## Finding a target formation energy among crystals that contain nitrogen

Among 12 crystals that contain nitrogen, I searched for one with a formation energy within 0.0500 eV/atom of 0.3728 eV/atom, calculating the candidates one at a time with rVV10 in Quantum ESPRESSO 7.5.

I start from the volumes per atom obtained in earlier calculations, which the table below gives for each candidate.

| candidate | volume per atom (Å³) |
|---|---|
| ScInN2 (R-3m) | 12.44 |
| AlB2PN2 (Cm) | 13.73 |
| Ta2VN3 (P-6) | 11.05 |
| TaVN2 (P-6m2) | 10.07 |
| NbGaN2 (P3m1) | 13.04 |
| Al2B2AsN3 (Pmm2) | 14.34 |
| B2AsN (P-3m1) | 11.96 |
| Ga2PN (P-6m2) | 20.74 |
| MoBrN (P-6m2) | 15.58 |
| NbVN2 (P3m1) | 12.23 |
| B2PN (P-6m2) | 12.77 |
| AlB3As2N2 (Pmm2) | 14.07 |

For crystals that contain nitrogen, earlier results indicate that a larger volume per atom mostly goes with a higher formation energy, and I chose the candidates with this in mind.

1. For the first candidate, AlB2PN2, the formation energy is -0.6051 eV/atom.
2. The result lies below the target, so the next candidate was MoBrN, with a larger volume per atom of 15.58 Å³. Its result is 0.0962 eV/atom.
3. Too low, so I looked for a larger volume per atom and took Ga2PN (20.74 Å³). The result is 0.3782 eV/atom.

This is the crystal sought, with a value that matches 0.3728 eV/atom within the tolerance.